For MgGeO3 (Cmcm), we vary the biaxial strain in the (100) plane and calculate the minimum direct gap with vdW-DF2 in SIESTA 5.4.2 until it meets 2.842 eV, within 0.010 eV. All calculations use structures relaxed beforehand with r2SCAN. We can run calculations only at -1, -0.5, 0, +0.5 and +1 %.

The first run, at 0 %, gives 2.788 eV. Too low, and with only one run the right direction is unclear, so we probe -1 %, which returns 2.905 eV. The last two runs, joined by a straight line, point to roughly -0.46 %. At -0.5 %, the nearest available setting, the result is 2.847 eV. This value falls within the tolerance, and the search concludes.